## GaTlTeSe (Fmmm): steering its minimum direct gap with the strain along [100] under uniaxial stress

The task is to find the strain along [100] under uniaxial stress at which GaTlTeSe (Fmmm) has a minimum direct gap of 0.425 eV, within 0.004 eV. Calculations with PBE, run in GPAW, provide the answer. The available runs cover -2, -1, 0, +1 and +2 % and nothing in between.

At 0 %, the first calculation yields 0.439 eV. The result lies above the target, and one run cannot tell whether to raise or lower the setting. A second run at +1 % probes this and gives 0.463 eV. The last two results, joined by a straight line, suggest about -0.6 %. At -1 %, the nearest setting on offer, the value is 0.417 eV. The result for -1 % and the result for 0 % lie on either side of 0.425 eV, and these two settings are neighbours, so nothing in between is available. Neither value is within the tolerance. The closest is 0.417 eV, obtained with -1 %, and a straight line between the two results reaches the target at about -0.6 %.